The aim is to find the share of Au replaced by Ni at which the lattice parameter c of AuSn (NiAs type) reaches 5.033 Å, within 0.030 Å. This is determined by calculations with r2SCAN+rVV10 in the unnamed code. Calculations are available only at the following settings: 0, 16.7, 50, 83.3 and 100 %.

The first run, at 83.3 %, gives 5.091 Å. The value is too high. One run does not indicate the direction, so a second run follows at 16.7 %, giving 5.496 Å.

A straight line through the last two runs reaches the target at about 93 %. The nearest available setting is 100 %, which gives 5.023 Å. This meets the target within the tolerance. In total, three runs were needed.